At which biaxial strain in the (0001) plane does the strain normal to the plane of Si2Ge9Sn (P3m1) come to -1.4 %, within 0.2 %? Calculations with GFN1-xTB, run in tblite, are used to answer this. The available settings are limited to -2.4, -1.2, +1.2 and +2.4 %.

At +1.2 %, the first result is -0.8 %.

The value so far is too high. Since a crystal that is stretched in a plane usually gets thinner across it, +2.4 % was run next. It gave -1.4 %.

The target is reached within the tolerance, and the search is stopped.